We're looking among 8 crystals of space group R3m for one with a maximum zone-centre phonon frequency without LO shift of 263 cm⁻¹, give or take 20 cm⁻¹. Each candidate is calculated with PBEsol in VASP, one after the other.

So before starting, here is the volume per atom of each candidate, as found in earlier calculations.

| candidate | volume per atom (Å³) |
|---|---|
| ZnAlPS | 19.83 |
| KNbSe3 | 26.52 |
| AlCuO2 | 11.01 |
| AgGaS2 | 18.56 |
| HfTiSiC | 14.02 |
| In5BiSb4 | 35.31 |
| CdPbTe2 | 39.65 |
| Ga4InP5 | 21.10 |

We can lean on what is known for crystals of space group R3m. There, those with a larger volume per atom have mostly shown a lower maximum zone-centre phonon frequency without LO shift, and this guides the choice.

1. Let's begin with In5BiSb4. Its maximum zone-centre phonon frequency without LO shift is 176 cm⁻¹.
2. Too low. We go to a smaller volume per atom and take KNbSe3, whose volume per atom is 26.52 Å³. That gives 257 cm⁻¹.

This result falls within the tolerance, which makes this crystal the one being looked for.